Tuning the lattice parameter b of Ti6Nb2Si7Ge (Pmmm) by adjusting the pressure

Our target is a lattice parameter b of 4.3443 Å for Ti6Nb2Si7Ge (Pmmm), within 0.0080 Å, and the setting to vary is the pressure. Each run is an optB88-vdW calculation in SIESTA. The calculations can only be run at a fixed set of settings, however: 0, 2, 4 and 6 GPa.

The first run, at 0 GPa, gives 4.5087 Å. Because pressure usually shortens the lattice parameters, a value that is too high points towards 2 GPa. Running that setting yields 4.4543 Å. On a straight line through the last two points, the target falls at about 6.0 GPa. The closest setting we can use is 6 GPa, and it yields 4.3443 Å. That lies within the tolerance, and no further runs are needed.